### Search over strain along [100] under uniaxial stress for a target mean nearest-neighbour distance in TiMoSi4 (Amm2)

At which strain along [100] under uniaxial stress does TiMoSi4 (Amm2) reach a mean nearest-neighbour distance of 2.483 Å, to within 0.001 Å? This is settled by PET-OMAD-S calculations run in UPET. Only -1.6, -0.8, 0, +0.8 and +1.6 % are available as settings for the runs.

Starting point 0 % yields 2.490 Å. With the value too high and the fact that stretching a crystal usually moves its atoms apart, -0.8 % is the next setting to run. It yields 2.487 Å. The target should fall at about -1.87 %, going by a straight line through the last two runs. -1.6 % is the nearest available choice and gives 2.483 Å. That is within tolerance, so the search stops here.